Here is how I looked for the shear strain between [001] and [100] that brings the mean nearest-neighbour distance of TiTaC2 (Pmmn) to 2.1378 Å, within 0.0040 Å. All runs used r2SCAN in the unnamed plane-wave code. Runs are possible at 0, +1.5, +3 and +4.5 % and at no setting in between.

I started at 0 %, which gave 2.1850 Å.

After the first result came back too high at an end of the range, the search could only go one way. +1.5 % was next in line and returned 2.1668 Å.

A linear estimate from the last two runs gives about +3.9 %. Running at +4.5 %, the nearest setting available, gave 2.1300 Å.

With the target between the values at +1.5 % and +4.5 %, the next setting was +3 %, which gave 2.1484 Å.

Neither of the adjacent settings +3 % and +4.5 % gets within the tolerance, although 2.1378 Å lies between what they give. The best of them is +4.5 %, with 2.1300 Å. By linear interpolation the target would be reached at about +3.9 %, which is not one of the available settings.